**Screening crystals that contain gallium by mean nearest-neighbour distance**

Here the task is to find, among 11 crystals that contain gallium, a crystal with a mean nearest-neighbour distance of 2.37 Å, within 0.02 Å. The mean nearest-neighbour distance is calculated in VASP with PBEsol, candidate by candidate.

The mean atomic mass of each candidate is already known and is listed below.

| candidate | mean atomic mass (u) |
|---|---|
| Al3GaS4 (I-42m) | 34.9 |
| GaIn4Sb4P (Imm2) | 104.7 |
| AlGaBiP (Pmm2) | 84.2 |
| Y2GaIn2N5 (R-3m) | 54.7 |
| YGaN2 (R3m) | 46.7 |
| GaTlAsP (Pmm2) | 95.0 |
| Hf2GaPt (Pmmm) | 155.4 |
| AlGaSe3 (Pmn2_1) | 66.7 |
| AlGa2BP4 (P3m1) | 37.6 |
| Sc2Ga3BiN6 (P3m1) | 49.3 |
| ScGa2InN4 (R-3m) | 44.4 |

For crystals that contain gallium, previous results indicate that the mean nearest-neighbour distance is mostly larger where the mean atomic mass is higher. The search uses this to select candidates.

The search starts with Sc2Ga3BiN6, which gives 2.20 Å.

Since the value is too low, AlGaSe3 is chosen next for its higher mean atomic mass of 66.7 u. It yields 2.37 Å.

This crystal meets the target, and the search ends after two runs.